Target: a lattice parameter a of 6.66 Å for Mg2CdAg (Heusler), within 0.01 Å, to be reached by adjusting the pressure. Runs use WC in SIESTA 5.4.2. Possible settings: 0, 2, 4 and 8 GPa only.

First run at 8 GPa gives 6.50 Å.

Pressure usually shortens the lattice parameters. With the current value too low, that points to 2 GPa, which gives 6.66 Å.

Close enough to 6.66 Å, and the search stops here.